It was to be found which of 10 crystals of space group R32 reaches a degree of spin polarisation near the Fermi level of 28.48 %, within 3.00 %. For this, the candidates were calculated one at a time with PBEsol, using the unnamed code.

The following table lists the mean atomic mass of each candidate, as already known:

```
candidate  mean atomic mass (u)
LaFe2PbO6                 55.38
BaLaFe2O6                 48.39
SrLaFe2O6                 43.42
SrHfFe2O6                 47.38
LaFe2BiO6                 55.56
TiAl5                     30.46
AlFeO3                    26.16
CuSnO3                    46.05
LaLuFe2O6                 52.16
SrHfTi2O6                 45.78
```

In the search, use was made of earlier results for crystals of space group R32, which show that a higher degree of spin polarisation near the Fermi level is mostly found together with a higher mean atomic mass. The first calculation was done for LaFe2PbO6 and gave a degree of spin polarisation near the Fermi level of 51.56 %. Too high a result was obtained, and the next candidate, SrHfFe2O6, was picked for its lower mean atomic mass of 47.38 u. Its result is 77.21 %. Against the rule of thumb, SrHfFe2O6 took the result further from the target. Evidently the mean atomic mass is not the only thing that matters, and the search went on. To bring the result down, TiAl5 was taken next, as its mean atomic mass of 30.46 u is lower. It gave 5.44 %. To bring the result up, SrHfTi2O6 was taken next, as its mean atomic mass of 45.78 u is higher. It gave 29.24 %. The target of 28.48 % is met within the tolerance, so this crystal is the one that was sought.